Among 9 crystals of space group P3m1, we look for one whose effective electron mass comes to 0.39 mₑ within 0.01 mₑ, calculating the effective electron mass with PBEsol in VASP 6.6.1 for one candidate after another. The minimum direct gap of each candidate is already known from earlier calculations and is listed in the following table.

| candidate | minimum direct gap (eV) |
|---|---|
| BeCd2S3 | 1.5 |
| LaInO3 | 1.6 |
| CaMg2AsP | 2.0 |
| Mg3TeSe2 | 1.6 |
| Sc4AlBN6 | 2.2 |
| ZnCd2S3 | 1.1 |
| MgCd2HgS4 | 0.7 |
| Mg3CdO4 | 1.2 |
| Sc3In2BN6 | 1.1 |

Previous calculations on crystals of space group P3m1 indicate that the effective electron mass is mostly larger where the minimum direct gap is larger. This relation, limited to crystals of space group P3m1, is used to choose the next candidate.

For the first candidate, ZnCd2S3, the effective electron mass is found to be 0.13 mₑ.

The value is below the target, and the next candidate is therefore Sc4AlBN6, whose minimum direct gap of 2.2 eV is larger. Its result is 0.39 mₑ.

That agrees with 0.39 mₑ within the tolerance, so this crystal is the one we were looking for.